## Determination of the biaxial strain in the (001) plane that yields a prescribed minimum direct gap in SnSiO4 (Cmmm)

A sequence of runs with PBEsol in FLEUR is carried out to identify the biaxial strain in the (001) plane at which the minimum direct gap of SnSiO4 (Cmmm) equals 1.99 eV within 0.01 eV. The settings considered here are restricted to -0.5, 0, +0.5 and +1 %.

An initial run is made at +1 % and results in 1.92 eV. The first calculation used the setting at one end of the range and gave a value below the target. The search was accordingly restricted to the remaining side, where +0.5 % yielded 1.99 eV. With this value, the target of 1.99 eV is met within the tolerance, so the search was ended after two runs.